At which biaxial strain in the (100) plane does the volume per atom of Ca4HfN4 (P-1) reach 16.315 Å³, give or take 0.040 Å³? Calculations with PBEsol in Quantum ESPRESSO 7.5 can answer that. Only -2, -1, 0, +1 and +2 % are available as settings for the runs.

We start at 0 % and get 16.498 Å³. Physics gives a clear hint here, since stretching a crystal usually gives it more volume. As the value so far is too high, the next step is −1 %, which yields 16.311 Å³. This is close enough to the target of 16.315 Å³, and the search stops. Between the runs, an interpolation puts the exact value of 16.315 Å³ at about −0.98 %.